Matching a set value of density of states near the Fermi level in a screen of crystals of space group C2/m

The search concerned 10 crystals of space group C2/m. A density of states near the Fermi level of 0.64 states/eV per atom, with a tolerance of 0.03 states/eV per atom, was to be found, and the candidates were calculated one at a time at the PBEsol level with SIESTA.

The candidates are listed below together with their volume per atom, taken from earlier calculations.

| candidate | volume per atom (Å³) |
|---|---|
| NiCu | 10.8 |
| V2W3 | 14.7 |
| Ag3AuSn4 | 22.8 |
| CaZrAl8 | 18.9 |
| Na4NiPdAs4 | 21.0 |
| FeRuBi2O6 | 12.1 |
| Zn2Al5 | 15.5 |
| CoNi5 | 10.4 |
| Ti4NbN5 | 9.6 |
| Co2PdPt | 12.9 |

Earlier results for crystals of space group C2/m show that those with a larger volume per atom mostly have a lower density of states near the Fermi level. This is used to guide the choice of candidates.

For Zn2Al5, calculated first, the result was 0.36 states/eV per atom. The value falls short of the target. Accordingly, FeRuBi2O6, whose volume per atom is smaller at 12.1 Å³, was calculated next and yielded 0.62 states/eV per atom. This crystal meets the tolerance and is recorded as the result of the search, which required two runs.